### A target formation energy among crystals of space group I-42m

The task is to find, among 11 crystals of space group I-42m, a crystal whose formation energy is −0.6004 eV/atom within 0.1000 eV/atom. The calculations use r2SCAN in the unnamed code. They are done one candidate at a time.

The candidates and their known mean atomic mass:

| candidate | mean atomic mass (u) |
|---|---|
| Li2HgSiTe4 | 94.12 |
| CdAu2GeTe4 | 136.17 |
| Mg2GaAgS4 | 44.31 |
| Mg2InAgS4 | 49.94 |
| TlAgHg2Te4 | 152.98 |
| Mg2InCuS4 | 44.40 |
| BeCd3S4 | 59.31 |
| SrTi2PbO6 | 48.65 |
| LaScGa2O6 | 41.93 |
| Mg2AlAgS4 | 38.96 |
| AlCd2AuSe4 | 95.58 |

Among crystals of space group I-42m, a higher mean atomic mass mostly goes with a higher formation energy. Earlier results show this. It guides which candidate to try next.

The first candidate is Mg2InCuS4. Its formation energy comes out as −1.1493 eV/atom. Below the target, so we move to a higher mean atomic mass. BeCd3S4 (59.31 u) yields −0.9002 eV/atom. Too low. The next choice is Li2HgSiTe4, whose mean atomic mass is higher, at 94.12 u. Its result is −0.5424 eV/atom. That crystal meets the target of −0.6004 eV/atom. The search ends after three runs.